At which biaxial strain in the (001) plane does the density of Ba2SrPbO (P4/mmm) reach 5.82 g/cm³, within 0.01 g/cm³? Calculations with PBE in Quantum ESPRESSO 7.5 are used to find it. Only the settings 0, +1.2, +2.4 and +3.6 % are available for runs.

The search begins at 0 %, which gives 6.07 g/cm³.

Because stretching a crystal usually lowers its density, a value that is too high calls for a move toward +2.4 %. That run gives 5.91 g/cm³.

The last two results, joined by a straight line, reach the target at about +3.7 %. At +3.6 %, the nearest available setting, the result is 5.82 g/cm³.

This is within the tolerance, and the search ends after three runs.

The following table gives all runs in the order in which they were carried out.

```json
[
  {"strain (%)": 0, "density (g/cm³)": 6.07},
  {"strain (%)": 2.4, "density (g/cm³)": 5.91},
  {"strain (%)": 3.6, "density (g/cm³)": 5.82}
]
```